Tuning the volume per atom of PtSi (Pnma) through the strain along [010] under uniaxial stress

Our question concerns PtSi (Pnma): what strain along [010] under uniaxial stress brings its volume per atom to 15.34 Å³, give or take 0.01 Å³? To find out, we run PBE calculations in CP2K. The calculations in this exercise can only be run at the following settings: -1, 0, +1 and +2 %.

A first run at 0 % gives a value of 15.39 Å³. Since the value is too high and stretching a crystal usually gives it more volume, there is no need to test settings on the other side. The next run, at -1 %, produces 15.34 Å³. The result is within the accepted tolerance, so we can stop.